The question addressed is which of 12 crystals of three elements has a volume per atom of 25.0 Å³, within 0.6 Å³. The volume per atom is calculated one candidate at a time with PBE in VASP. Known values of the mean atomic mass are available for every candidate, as listed here.

| candidate | structure | mean atomic mass (u) |
|---|---|---|
| InCuSn | I4/mmm | 99 |
| Hf2Co21B6 | Fm-3m | 57 |
| Al3InN4 | P3m1 | 31 |
| Ce2InNi2 | P4/mbm | 102 |
| VAlB4 | Pmmm | 20 |
| PrMgCd2 | Heusler | 98 |
| InAlN2 | Pmn2_1 | 42 |
| Pr4MgNi | F-43m | 108 |
| AlNO4 | P6_3mc | 17 |
| Fe3AuC2 | P6/mmm | 65 |
| TiCo6Mo | P4/mmm | 62 |
| YInN2 | P3m1 | 58 |

The selection is guided by a trend seen in earlier results for crystals of three elements: where the mean atomic mass is higher, the volume per atom is mostly larger as well. A first calculation was made for Fe3AuC2, giving 10.3 Å³. To bring the result up, a candidate with a higher mean atomic mass is needed. The next calculation is for Pr4MgNi, with a mean atomic mass of 108 u, and gives 29.5 Å³. The linear estimate based on the last two results is a mean atomic mass of about 98 u. Since PrMgCd2, with 98 u, comes nearest among the remaining candidates, it was chosen, and 25.2 Å³ was found. This is the crystal that was looked for, and no further candidates are examined. In total, three runs were required.